**Finding the biaxial strain in the (001) plane that gives UWB4 (Cmmm) a chosen density**

In this example we want to find the biaxial strain in the (001) plane at which the density of UWB4 (Cmmm) comes to 12.31 g/cm³, within 0.02 g/cm³. We answer this with calculations using PBEsol in the unnamed code. Only 0, +1, +2 and +3 % are available as settings for the runs, and any answer must be chosen from among them.

To get started, we calculate at 0 % and obtain 12.56 g/cm³. Because the current value is too high, we need to push it the other way. Here a basic physical fact helps: stretching a crystal usually lowers its density. Following it, we choose +1 % and obtain 12.44 g/cm³. If we draw a straight line through the two most recent results, it meets the target near +2.1 %. We therefore run at +2 %, the closest available setting, and get 12.32 g/cm³. This is close enough to 12.31 g/cm³ to count as a match, so no further runs are needed. In total we made three runs.